Among 9 crystals that contain magnesium, one with a longitudinal speed of sound of 4.80 km/s (tolerance 0.10 km/s) is sought. Candidates are calculated one after the other with r2SCAN+D3(BJ)-ATM in the unnamed plane-wave code. Previous calculations have established the mean nearest-neighbour distance of each candidate. These values are collected here.

```
candidate,structure,mean nearest-neighbour distance (Å)
MgCdSeS,P3m1,2.5220
Mg3Zn2CdSe3S3,P31m,2.4143
Mg2Zn3CdO6,P31m,1.9740
Mg2SeS,P-4m2,2.4817
Mg2SnO4,spinel,1.9963
Mg3ZnSn2O8,R-3m,1.9981
MgZnSnO4,Imma,2.0003
MgZnAl4O8,F-43m,1.9143
Mg3ZnCd2Se3S3,P31m,2.4474
```

In earlier results for crystals that contain magnesium, crystals with a larger mean nearest-neighbour distance were mostly found to have a lower longitudinal speed of sound. This is taken into account when selecting the next candidate.

The search begins with Mg3ZnCd2Se3S3. Its calculated longitudinal speed of sound is 4.62 km/s.

Since the value is too low, the next candidate is Mg3Zn2CdSe3S3, with a smaller mean nearest-neighbour distance of 2.4143 Å. Its result is 4.84 km/s.

This crystal therefore meets the requirement, which completes the search.